One at a time, candidates from 10 crystals of three elements are calculated with LDA in CP2K 2026.2 until one shows a density of 4.0 g/cm³, within 0.2 g/cm³. The following table gives the known mean atomic mass of every candidate.

| candidate | mean atomic mass (u) |
|---|---|
| ZnTe3N (C2/m) | 92 |
| GeSn5C6 (P31m) | 62 |
| LaAgSb2 (P4/nmm) | 123 |
| MgCd2S3 (P6_3mc) | 58 |
| Ag2SnTe3 (Cmc2_1) | 120 |
| Zn5CdO6 (P3m1) | 45 |
| Hg3Se2S (Imm2) | 132 |
| ScInN2 (P-4m2) | 47 |
| Al5GaN6 (P31m) | 24 |
| In3AsP2 (P3m1) | 80 |

Previous results for crystals of three elements show mean atomic mass and density rising mostly together, those with a higher mean atomic mass having a higher density. This guides the selection.

Hg3Se2S is taken first, with a result of 8.1 g/cm³. The value exceeds the target, so the search moves to a lower mean atomic mass, taking Zn5CdO6 (45 u). Its result is 6.1 g/cm³. The result is too high. The next candidate therefore has a lower mean atomic mass: Al5GaN6, at 24 u, which gives 3.9 g/cm³. This crystal meets the target, and the search ends after three runs.